I looked for a crystal among 10 crystals that contain magnesium whose minimum direct gap is 1.182 eV to within 0.100 eV, computing one at a time with mBJ in VASP 6.6.1. Relaxation was done separately, with PBE.

The mean atomic mass is already known for each candidate:

```
candidate   structure  mean atomic mass (u)
Mg2ZnO3         P-3m1                  27.0
MgTiO3           Pnma                  24.0
Mg2WGeO6           R3                  40.1
MgCuP            Pnma                  39.6
MgZnO2           C2/m                  30.4
MgCd3S4          P3m1                  61.2
MgHgTeSe         Pmm2                 107.9
MgCdSeS          Pmm2                  61.9
Mg4SiGe3N8         P1                  28.5
MgSiP2          I-42d                  28.6
```

Going by past results for crystals that contain magnesium, those with a higher mean atomic mass mostly show a smaller minimum direct gap, and the candidate is chosen accordingly.

MgCdSeS goes first and gives a minimum direct gap of 2.854 eV. Too high. A higher mean atomic mass should help, so MgHgTeSe (107.9 u) comes next and yields 1.156 eV. It matches 1.182 eV, which ends the search after two runs.